Locating a prescribed band gap within crystals that contain lead

Target: a band gap of 1.878 eV, within 0.050 eV. Candidates: 11 crystals that contain lead. Method: LDA in SIESTA 5.4.2, one candidate per run. The crystal structures were relaxed beforehand with PBE+D3(BJ).

The candidates and their known mean atomic masses:

| candidate | structure | mean atomic mass (u) |
|---|---|---|
| CdPbSeS | P3m1 | 107.66 |
| GePbCl6 | P312 | 61.57 |
| ZnPbSeS | P3m1 | 95.90 |
| Nb2PbBi2O9 | I4/mmm | 68.21 |
| MgPbO2 | Amm2 | 65.88 |
| SnPbAs2 | R3m | 118.94 |
| SiPbN2 | P3m1 | 65.82 |
| GePbAs2 | Cm | 107.42 |
| VPbSe3S | P3m1 | 87.85 |
| PbBi4Te7 | P-3m1 | 161.36 |
| SiPbAs2 | R3m | 96.28 |

Previous results on crystals that contain lead indicate that the band gap is mostly smaller when the mean atomic mass is higher. This trend directs the search. Run 1: VPbSe3S, with a band gap of 0.000 eV. The result falls short of the target. Next comes SiPbN2, whose mean atomic mass is lower at 65.82 u. Result: 0.782 eV. Too low. A crystal with a lower mean atomic mass is chosen, GePbCl6 (61.57 u), and gives 1.910 eV. This matches 1.878 eV within the tolerance. The search ends here.